I looked for the strain along [110] under uniaxial stress that brings the volume per atom of GaAgTe2 (I-42d) to 30.882 Å³, within 0.010 Å³, using HSE06 in VASP 6.6.1 and trying one setting after another. The settings open to us are -1, -0.5, 0, +0.5 and +1 %, and no other values can be run.

My starting point was 0 %, and the result there was 30.846 Å³.

The value so far was too low, and since stretching a crystal usually gives it more volume, the next setting had to lie on the side that corrects this. I chose +1 %, which gave 30.958 Å³.

From a linear estimate based on the last two runs, the target should lie near +0.32 %, so I went to the nearest available setting, +0.5 %, and got 30.903 Å³.

The search ended without a match. The target of 30.882 Å³ lies between the results for the neighbouring settings 0 % and +0.5 %, but neither comes within the tolerance. +0.5 % is the closer one, giving 30.903 Å³. Interpolating linearly between the two, the target would be reached at about +0.32 %.